Choice of a crystal among crystals that contain magnesium by band gap

The task is to find, among 13 crystals that contain magnesium, one with a band gap of 1.717 eV within 0.200 eV. Candidates are calculated one by one with G0W0@PBE in VASP 6.6.1. The geometries used here had been relaxed with PBE.

The table lists the known mean atomic mass of every candidate.

| candidate | structure | mean atomic mass (u) |
|---|---|---|
| Mg2ZnCdO4 | Pm | 36.3 |
| Mg2PBr | R3m | 39.9 |
| Mg4SiGe | R-3m | 33.0 |
| MgZnS2 | P-4m2 | 38.5 |
| MgZnBr4 | Cmmm | 68.2 |
| KMgF3 | cubic perovskite | 24.1 |
| MgCd2SeS2 | P3m1 | 65.4 |
| MgZn2O3 | P3m1 | 33.8 |
| MgO | zinc blende | 20.2 |
| MgS | P6_3mc | 28.2 |
| MgGeO3 | C2/m | 29.0 |
| MgGeN2 | R-3m | 31.2 |
| NaMgAs | P4/nmm | 40.7 |

Earlier results for crystals that contain magnesium show that those with a higher mean atomic mass mostly have a smaller band gap. This guides the choice among the candidates.

The calculation for MgS comes first and yields 4.926 eV. Since the value lies above the target, NaMgAs is chosen next for its higher mean atomic mass of 40.7 u. It yields 1.740 eV. The result lies within the tolerance, so this crystal is the one sought. The search took two runs.